Calculations with LDA in CP2K were used to find the pressure at which ZnSnO2 (P2_1/m) has a lattice parameter c of 7.0477 Å, within 0.0200 Å. Only the settings 0, 5, 10 and 15 GPa can be computed.

At 15 GPa, the first calculation gave 6.9679 Å. So far the result is too low. It is known that pressure usually shortens the lattice parameters. The search therefore moves to 10 GPa. There the value is 7.0363 Å. This meets the tolerance. In total, the search required two runs.